Task: find which of 13 crystals of three elements has a band gap of 13.66 eV, within 0.30 eV. The band gap is calculated for one candidate at a time with Hartree-Fock in VASP 6.6.1. Geometries were relaxed with r2SCAN in a preceding step.

Known mean atomic mass for all candidates:

| candidate | structure | mean atomic mass (u) |
|---|---|---|
| W3MoO12 | I4mm | 52 |
| KAlO2 | P4_12_12 | 25 |
| LiAlO2 | P4_12_12 | 16 |
| MgZnTe2 | P3m1 | 86 |
| Ga5AsP4 | Imm2 | 55 |
| NaAlO2 | P4_12_12 | 20 |
| InCuTe2 | I-42d | 108 |
| Sn3TeSe2 | P2/m | 107 |
| BaTiO3 | R3m | 47 |
| ZnCdTe2 | P3m1 | 108 |
| Zn2CdS3 | Imm2 | 57 |
| ZrHfO4 | P-4m2 | 56 |
| Hf3SnO8 | P2 | 65 |

For crystals of three elements, the band gap is mostly smaller where the mean atomic mass is higher, according to earlier results. The next candidate is chosen on this basis.

Run 1: W3MoO12, giving 9.08 eV. This is too low, so the next candidate has a lower mean atomic mass: NaAlO2, with 20 u. It gives 13.80 eV. This is the crystal being looked for. The search ends after two runs.